Among 13 crystals of space group C2/m, we look for a volume per atom of 28.725 Å³, give or take 0.300 Å³. The candidates are calculated one after another using rVV10 in the unnamed plane-wave code.

The candidates and their mean atomic mass, which is known in advance, are as follows.

```
candidate   mean atomic mass (u)
In4Te3S3                    93.8
CrBr2                       70.6
B4SbN3                      25.9
VNi3Te8                    104.0
MnFeCl4                     42.1
HfSn2Se2S4                  78.0
PdGeS3                      55.0
MnCoBr2Cl2                  57.4
GeSnBi4Te8                 146.3
SiTeBr2                     78.9
As2S3                       49.2
ZrSn2Se2S4                  68.3
VSnS4                       49.6
```

Among crystals of space group C2/m, a higher mean atomic mass has mostly gone with a larger volume per atom in earlier results, which helps us decide what to try.

We start with VSnS4, whose volume per atom comes out as 20.927 Å³. That is too low, so the next candidate should have a higher mean atomic mass: In4Te3S3, with 93.8 u. It gives 28.696 Å³. With this result within the tolerance, we have found our crystal after two runs in total.